### Finding the strain along [1-100] under uniaxial stress at which Si3GeSnC3 (P3m1) reaches a target uniaxial stress

Exercise: at which strain along [1-100] under uniaxial stress does the uniaxial stress of Si3GeSnC3 (P3m1) reach 2.049 GPa, within 0.200 GPa? Calculations with GFN1-xTB in tblite answer this. The search is restricted to -1, -0.5, +0.5 and +1 %, since no other settings can be run.

Run 1, at +0.5 %, gives 0.947 GPa.

So far the result is too low, and more stretching needs more tensile stress. This points to +1 %, which gives 1.942 GPa.

This matches 2.049 GPa within the tolerance, which ends the search.